## The ionisation energy of films that contain silicon and the choice of a candidate

Which of 11 films that contain silicon has an ionisation energy of 6.515 eV, within 0.200 eV? The ionisation energy is calculated with PBEsol in GPAW, one candidate at a time. The crystal structures had been relaxed beforehand with a different method, PBE.

Earlier calculations give the band gap of each candidate, listed below.

| candidate | crystal structure | film | band gap (eV) |
|---|---|---|---|
| Si2N2O(010) | Cmc2_1 | 5.5 Å | 2.6 |
| Si2SO3(100) | – | 8 Å, S at the surface | 0.7 |
| ZrSiC2(010) | Pmc2_1 | 6.2 Å | 0.2 |
| SiO2(010) | Pna2_1 | 14.2 Å | 4.0 |
| SiGeO4(100) | P-42_1m | 6.5 Å | 2.9 |
| Si4GeC(010) | Cm | 3.6 Å | 0.8 |
| HfSiC2(11-20) | P6_3mc | 6.6 Å | 0.9 |
| Si2GeN4(010) | P2_1/m | 7.5 Å | 0.9 |
| SiGe(10-10) | wurtzite | 6.8 Å, H-capped | 1.1 |
| Y2Si2O7(110) | C2/m | 16.3 Å | 4.2 |
| Si3Ge(11-20) | P3m1 | 3.9 Å, H-capped | 2.9 |

Previous calculations on films that contain silicon show a tendency for the ionisation energy to be higher when the band gap is larger, and this informs the selection.

For the first candidate, ZrSiC2(010), the ionisation energy is found to be 3.865 eV. The value lies below the target. The next candidate has a larger band gap: Si2N2O(010), at 2.6 eV, which gives 6.396 eV. This matches the target of 6.515 eV within the tolerance, so the search is complete.